We want the maximum zone-centre phonon frequency without LO shift of KNbO3 (P4mm) to come to 609.8 cm⁻¹, give or take 1.0 cm⁻¹, and we look for the strain along [110] under uniaxial stress that does this. Each run is an r2SCAN+D3(BJ)-ATM calculation in the unnamed plane-wave code. We can only run the calculation at the following settings: -2.25, -1.5, -0.75 and 0 %.

At −0.75 %, the starting point, the result is 618.0 cm⁻¹. Too high. With only one point we do not yet know which way to move, so we run at 0 % and get 609.9 cm⁻¹. This matches the target of 609.8 cm⁻¹ within the tolerance, so the search stops after two runs.